**Adjusting biaxial strain in the (11-20) plane to reach a chosen density in V2MnCoAs2 (R3m)**

I wanted to find the biaxial strain in the (11-20) plane at which the density of V2MnCoAs2 (R3m) reaches 7.579 g/cm³, within 0.020 g/cm³, using PET-OMat-S calculations in UPET. In this setup, runs are possible only at -4.5, -3, -1.5 and 0 %.

I started at 0 % and obtained 7.169 g/cm³. So far the result is too low. It is known that stretching a crystal usually lowers its density. On that basis I continued with -3 %, which gave 7.438 g/cm³.

A straight line through the last two runs reaches the target at about -4.6 %. The nearest available setting is -4.5 %, which gave 7.577 g/cm³. The result lies within the tolerance of the target, so no further runs are needed.